This search looks for the biaxial strain in the (100) plane giving PtSn2SeS5 (Cm) a band gap of 0.938 eV, with a tolerance of 0.005 eV. Each run is a PBE+D3(BJ) calculation in VASP. The set-up allows 0, +1, +2 and +3 % only, so any answer has to come from one of these.

The first run, at +1 %, gives 0.882 eV. The result falls short of the target, but one run alone says nothing about the direction, so +2 % is tried next and gives 0.915 eV. On a straight line through the last two results, the target would lie at about +2.7 %. The nearest setting to hand is +3 %. It gives 0.936 eV. That is within the tolerance of the target, so the search stops here after three runs.